The question is which of 9 films with (100) faces has an electron affinity of 3.523 eV, within 0.050 eV. We calculate the electron affinity with WC in SIESTA, one candidate at a time. Before these calculations, the crystal structures had already been relaxed with r2SCAN. So before starting, here is the band gap of each candidate, as found in earlier calculations.

| candidate | crystal structure | film | band gap (eV) |
|---|---|---|---|
| GaIn4As5(100) | I-4 | 14.2 Å | 0.8 |
| Ga5As3P2(100) | Imm2 | 3.9 Å | 1.8 |
| CsAuBr3(100) | I4/mmm | 7.6 Å | 1.3 |
| In3As2P(100) | Imm2 | 6.4 Å | 0.6 |
| Cd6TeS5(100) | C2 | 18.9 Å | 1.2 |
| Mg4ZnO5(100) | C2/m | 17.2 Å | 0.3 |
| Sr2GaSbO6(100) | I4/m | 8.3 Å | 1.1 |
| MgCd2S3(100) | Pmn2_1 | 4.1 Å | 2.8 |
| AlIn2SbAs2(100) | Imm2 | 4.3 Å | 1.4 |

So for films with (100) faces, the earlier results suggest a rule: when the band gap is larger, the electron affinity is mostly smaller. We use that to pick candidates.

For the first run we take AlIn2SbAs2(100) and get 3.635 eV. Too high. We go to a larger band gap and take Ga5As3P2(100), whose band gap is 1.8 eV. That gives 3.526 eV. That is within the tolerance, so this crystal is the one we were looking for, found after two runs.